The aim here is to find the biaxial strain in the (001) plane at which the in-plane stress of SiGe2SnO8 (Cmm2) reaches 6.388 GPa, within 0.800 GPa. This is done with calculations using MACE-MPA-0+D3(BJ) in MACE 0.3.16. Calculations can only be carried out at the following settings: -2, -1, +1 and +2 %.

The first run, at +1 %, gives 3.507 GPa. Because more stretching needs more tensile stress, and the value at this point is too low, it makes sense to move to +2 %. This run gave 6.565 GPa.

The result is within the tolerance, so the search is complete after two runs. Interpolation between the runs gives about +1.94 % as the setting for exactly 6.388 GPa.